# Locating a chosen effective electron mass among crystals of space group P3m1

Among 12 crystals of space group P3m1, we look for one whose effective electron mass comes to 0.464 mₑ, allowing 0.020 mₑ. The effective electron mass is obtained with LDA in CP2K, candidate by candidate. The structures used here are those obtained from a preceding relaxation with PBEsol. Each candidate has a minimum direct gap known from earlier calculations. These values appear in the following table.

```
candidate   minimum direct gap (eV)
Al3SbAs2                        0.4
AlGa4BN6                        2.5
Ga2InN3                         0.4
MgZnCdS3                        1.1
Y2GaBN4                         1.2
ScGa4BN6                        2.3
YAlIn2N4                        0.8
ScAl3Ga2N6                      2.9
MgZn5Te3S3                      0.3
ZnCd3Te4                        0.7
ScAlIn2N4                       1.0
Ca2SbCl                         1.3
```

Within crystals of space group P3m1, earlier results show the effective electron mass mostly rising as the minimum direct gap does, so that a larger minimum direct gap points to a larger effective electron mass. This guides the selection.

We begin with ScGa4BN6, which gives 0.253 mₑ. Below the target as it is, this result calls for a crystal with a larger minimum direct gap. The choice falls on ScAl3Ga2N6, with 2.9 eV, which gives 0.946 mₑ. The linear estimate from the last two results is a minimum direct gap of about 2.5 eV. Closest to this among those left is AlGa4BN6 at 2.5 eV, giving 0.275 mₑ. In this case the search yields no crystal that meets the requirement. According to the calculations and the rule that directed the choice of candidates, the minimum direct gap sought lies between 2.5 eV and 2.9 eV. None of the untried crystals has a value there. The closest of the results, 0.275 mₑ, was obtained for AlGa4BN6 in the course of three runs.